This entry records a search among 12 crystals that contain titanium for one with a band gap of 1.643 eV, within 0.100 eV. Candidates are calculated one after another with r2SCANh, using VASP. These calculations start from structures that had already been relaxed with PBEsol.

Known values of mean atomic mass for the candidates are as follows.

| candidate | structure | mean atomic mass (u) |
|---|---|---|
| NaLaTi2O6 | P4/mmm | 35.36 |
| TiWTe8 | P422 | 125.25 |
| TiCoBi | half-Heusler | 105.26 |
| BaSrTi2O6 | I4mm | 41.67 |
| Ti3SnSe8 | P-4 | 74.51 |
| BaSrTiPbO6 | Cm | 57.60 |
| Ti3SnO8 | P-4 | 32.53 |
| Ti2Pt2SiGe | P-4m2 | 97.77 |
| Ti3SnS8 | P-4 | 43.23 |
| TiTeO4 | Cmmm | 39.91 |
| HfTiO4 | P-42_1m | 48.39 |
| TiSiO4 | F-43m | 23.32 |

For crystals that contain titanium, previous results suggest that the band gap is mostly smaller when the mean atomic mass is higher, and the candidates are chosen with this in mind.

The first candidate is TiSiO4, with a band gap of 5.495 eV. Since this lies above the target, the next candidate is TiCoBi, with a higher mean atomic mass of 105.26 u. It gives 1.410 eV. The last two results, joined by a straight line, reach the target at a mean atomic mass of approximately 100.59 u. The next candidate is therefore Ti2Pt2SiGe (97.77 u), giving 1.711 eV. The search is complete after three runs, as this is the crystal sought.